We want the biaxial strain in the (001) plane at which Rb2HgF4 (I4/mmm) has a density of 5.12 g/cm³, to within 0.01 g/cm³. The runs use PBE+D3(BJ) in GPAW 26.7.0. The available settings are -2.25, -1.5, -0.75 and 0 %. There are no runs at any other setting.

We start at -1.5 %. That gives 5.14 g/cm³. Current value: too high. The physics says that stretching a crystal usually lowers its density, so the next setting is 0 %, and it yields 5.05 g/cm³. The results at -1.5 % and 0 % bracket the target. We try -0.75 %, which lies between them: 5.09 g/cm³. Between -1.5 % and -0.75 % there is no further setting, and the target of 5.12 g/cm³ lies between their results. Neither is close enough. The nearest is -1.5 % with 5.14 g/cm³, and a straight line through the two results crosses 5.12 g/cm³ at about -1.20 %.